The aim is to find, among 12 crystals that contain magnesium, a crystal with a minimum direct gap of 3.30 eV, accepted within 0.10 eV. Each candidate is calculated separately with optB88-vdW, using VASP. The calculations start from structures that were relaxed earlier with r2SCAN.

The following table gives the mean atomic mass of every candidate, which is known in advance.

```json
[
  {"candidate": "MgZn2Te3 (Cmc2_1)", "mean atomic mass (u)": 90},
  {"candidate": "MgSiAs2 (I-42d)", "mean atomic mass (u)": 51},
  {"candidate": "Ca3MgO4 (Cmmm)", "mean atomic mass (u)": 26},
  {"candidate": "MgCdTe2 (Pmc2_1)", "mean atomic mass (u)": 98},
  {"candidate": "MgCdGeSnO6 (R3)", "mean atomic mass (u)": 42},
  {"candidate": "MgZrTiO5 (Cmc2_1)", "mean atomic mass (u)": 30},
  {"candidate": "CaMgC2O6 (R-3)", "mean atomic mass (u)": 18},
  {"candidate": "Y2MgO4 (I4/mmm)", "mean atomic mass (u)": 38},
  {"candidate": "MgZn3O4 (Cmmm)", "mean atomic mass (u)": 36},
  {"candidate": "Mg2ZnSe2S (Cmc2_1)", "mean atomic mass (u)": 51},
  {"candidate": "Mg2Cd3Te5 (R3m)", "mean atomic mass (u)": 102},
  {"candidate": "Mg2Cd2TeS3 (R3m)", "mean atomic mass (u)": 62}
]
```

Earlier results for crystals that contain magnesium show that those with a higher mean atomic mass mostly have a smaller minimum direct gap. The next candidate is chosen with this in mind.

1. The search begins with MgCdGeSnO6, which gives 1.76 eV.
2. The result is below the target. The search therefore moves to a crystal with a lower mean atomic mass, CaMgC2O6 (18 u), which gives 5.56 eV.
3. From the last two points, a straight line predicts a mean atomic mass of roughly 32 u. The nearest remaining crystal is MgZrTiO5, with 30 u. It yields 3.36 eV.

That meets the target of 3.30 eV within the tolerance, and the search stops after three runs.